### Selection of a crystal by Young's modulus from crystals of two elements

The question is which of 10 crystals of two elements has a Young's modulus of 42.34 GPa, within 10.00 GPa. The Young's modulus is calculated with r2SCAN in the unnamed code, one candidate at a time.

The candidates and their mean nearest-neighbour distance, as known from earlier calculations, are set out below.

```
candidate	structure	mean nearest-neighbour distance (Å)
IrO2	rutile	1.9583
RuO2	Pa-3	1.9806
CdTe	R3m	2.8392
SnN	rock salt	2.4269
Nb3Ni	Pm-3n	2.6097
CdTe	P3_221	2.8702
HfNi2	cubic Laves	2.5666
Si7Pb	Pm	2.3848
TaW2	I4/mmm	2.7544
SiC4	R-3m	1.6090
```

For crystals of two elements, earlier calculations indicate that the Young's modulus is mostly lower where the mean nearest-neighbour distance is larger. The search made use of this. The search begins with Nb3Ni, which gives 220.62 GPa. The result lies above the target, and the search moves to a larger mean nearest-neighbour distance. For CdTe (P3_221) (2.8702 Å) the calculation yields 48.22 GPa. This crystal is therefore the one that was sought, and the search ended there.